**Locating the pressure at which SnS2 (P6_3mc) attains a given mean nearest-neighbour distance**

For SnS2 (P6_3mc), the question is which pressure brings the mean nearest-neighbour distance to 2.5681 Å, within 0.0020 Å. This is answered by calculations with rev-vdW-DF2 in VASP 6.6.1. Runs are limited to 0, 2, 4, 6 and 8 GPa, and no intermediate settings are available.

A first calculation is made at 2 GPa and gives 2.5806 Å. So far the value is too high. It is known that pressure usually brings the atoms closer together. The search therefore moves to 4 GPa, which gives 2.5685 Å. The result is within the tolerance of the target value, so no further runs are needed.